We seek the share of La replaced by Y at which LaAlO3 (cubic perovskite) has a band gap of 3.681 eV, to within 0.030 eV, and determine it with r2SCAN calculations in the unnamed plane-wave code. For this question the available settings are 0, 25, 50, 75 and 100 %, and the answer must be drawn from among them.

Starting at 75 %, we find 3.551 eV. Since the value is too low and a single run gives no direction, a further run follows at 50 %. It gives 3.676 eV. This lies within the tolerance of the target, so the search ends after two runs.